For Ga3AsP2 (Cc), which share of Ga replaced by In gives a lattice parameter b of 11.9930 Å, to within 0.0500 Å? Calculations with PBEsol, run in the unnamed code, will tell us. The set of available settings is limited to 0, 33.3, 66.7, 83.3 and 100 %.

The first calculation is made at 100 % and gives 12.6152 Å. At the extreme setting the value is too high. With no setting further out to try, the search has to continue on the opposite side, and 66.7 % is the next candidate. Its result is 12.3110 Å. From a straight line through the two most recent points, the target lies near 32 %. At 33.3 %, the nearest available setting, the result is 12.0097 Å. The target of 11.9930 Å is met within the tolerance, and the search ends here.

All of the runs mentioned in this section are set out in the table below, in order of when they were carried out.

\begin{tabular}{lr}
\hline
share replaced (\%) & b (Å) \\
\hline
100 & 12.6152 \\
66.7 & 12.3110 \\
33.3 & 12.0097 \\
\hline
\end{tabular}